### Selecting from crystals of space group Fmmm by effective electron mass

The question here is which of the 10 crystals of space group Fmmm comes to an effective electron mass of 0.51 mₑ, to within 0.01 mₑ. Calculations are done one candidate at a time, with PBE in VASP.

Values of band gap from earlier calculations are listed for every candidate below.

| candidate | band gap (eV) |
|---|---|
| NaAlAsI | 1.122 |
| CsAlTeSe | 2.154 |
| Cs3Na3Br2O2 | 0.959 |
| SnSiO4 | 2.159 |
| CsSnPbF5 | 3.347 |
| TaSbN2O | 0.368 |
| Si6GeSnO16 | 3.254 |
| GaTlTeSe | 0.475 |
| K5Sr2P3 | 0.431 |
| ScAlIn2N4 | 0.904 |

Earlier work on crystals of space group Fmmm suggests that their band gaps and effective electron masses mostly rise together, a larger band gap going with a larger effective electron mass. That guided the selection here.

CsAlTeSe is calculated first and gives 0.46 mₑ. To bring the value up, a candidate with a larger band gap is needed. SnSiO4, whose band gap is 2.159 eV, gives 0.51 mₑ. That matches 0.51 mₑ closely enough, so the search stops after two runs.